The longitudinal speed of sound of crystals of three elements and a search for a chosen value

The task is to pick, from 9 crystals of three elements, one with a longitudinal speed of sound of 4.750 km/s, allowing 0.200 km/s either way. The longitudinal speed of sound of each candidate is calculated with MACE-MPA-0 in MACE, one at a time. Before starting, it helps to look at the mean nearest-neighbour distance of the candidates, which earlier calculations have already provided.

```
candidate         structure  mean nearest-neighbour distance (Å)
Rb6BiAs              P4/mmm                               3.7803
TiNiS2                 Imm2                               2.3075
Mg3AsP                 Cmme                               2.6131
Hf4C3N                Pm-3m                               2.3039
CsNbO3     cubic perovskite                               2.2629
TaCrC2                 R-3m                               2.1114
TiAl2W                 Cmmm                               2.7163
ZnAlAu         half-Heusler                               2.6318
Ag2PbTe3                 Cc                               2.7990
```

A useful guide here comes from earlier results for crystals of three elements. In these, a larger mean nearest-neighbour distance is mostly found together with a lower longitudinal speed of sound, and we chose candidates accordingly. The calculation for CsNbO3, the first candidate, gives 6.877 km/s. That is too high. The next candidate should have a larger mean nearest-neighbour distance, so we choose TiAl2W, with 2.7163 Å, and obtain 5.700 km/s. Since we are above the target, we look for a larger mean nearest-neighbour distance. For Ag2PbTe3 it is 2.7990 Å, and the result is 2.527 km/s. At this point the search comes to an end. The rule and the results so far call for a mean nearest-neighbour distance between 2.7163 Å and 2.7990 Å, but every candidate still untried lies outside that range. The closest value obtained was 5.700 km/s, for TiAl2W.